# Screening films that contain gallium for a chosen band gap

The question is which of 16 films that contain gallium has a band gap of 1.0 eV, within 0.1 eV. The band gap is calculated with PBE in Quantum ESPRESSO, one candidate at a time.

The table below lists the mean nearest-neighbour distance of every candidate, taken from earlier calculations.

```
candidate,crystal structure,film,mean nearest-neighbour distance (Å)
HfGaNi2As(100),I4mm,7.6 Å,2.38
GaBiO3(001),C2/m,6.9 Å,2.05
Y3Ga4Pb2(11-20),–,"13 Å, Pb at the surface",2.76
AlGaO3(0001),R-3,17.9 Å,1.88
LiSc2Ga2(100),P4/mbm,6.9 Å,2.71
GaInSe2(110),P4/mmm,5.8 Å,2.76
CaGa2P2(11-20),P6_3/mmc,3.9 Å,2.41
GaPt(001),P2_13,7.5 Å,2.57
Ga2PN(11-20),P3m1,5.3 Å,2.02
Ga2In3As5(010),Cm,6.4 Å,2.56
Ga3In2P5(010),Cm,6.0 Å,2.41
AlGaInP3(11-20),P3m1,8.0 Å,2.39
GaCo(110),CsCl type,12.2 Å,2.46
GaN(110),zinc blende,9.6 Å,1.93
Ga2AsP(11-20),P3m1,4.0 Å,2.34
BaGaCuP2(100),I-4m2,5.9 Å,2.50
```

Among films that contain gallium, a larger mean nearest-neighbour distance has mostly come with a smaller band gap in earlier results, which guides the selection.

Starting with Y3Ga4Pb2(11-20), the result is 0.0 eV. Since the result is too low, BaGaCuP2(100) is taken next, with its smaller mean nearest-neighbour distance of 2.50 Å. It gives 0.0 eV. This result is too low, so a crystal with a smaller mean nearest-neighbour distance is taken next: HfGaNi2As(100), with a mean nearest-neighbour distance of 2.38 Å. It gives 0.0 eV. The result is too low, which points to a smaller mean nearest-neighbour distance. The next candidate is therefore Ga2PN(11-20), with a mean nearest-neighbour distance of 2.02 Å, and it gives 1.0 eV. This crystal is therefore the one sought, found after four runs.